Dependence of the volume per atom of ZnS (rock salt) on share of S replaced by Se

To locate the share of S replaced by Se that brings the volume per atom of ZnS (rock salt) to 15.806 Å³ (tolerance 0.100 Å³), we carried out a series of PBEsol calculations with the unnamed code. Calculations are available only at the following settings: 0, 16.7, 50, 83.3 and 100 %.

At 16.7 %, the calculation gives 16.215 Å³. This is too high, and since the direction of change is not yet known, a second run was made at 50 %. It gives 17.073 Å³. Drawing a straight line through the two most recent runs gives an estimate of about 1 %. The nearest setting available is 0 %, which yields 15.797 Å³. With the target of 15.806 Å³ reproduced within the tolerance, the search is complete.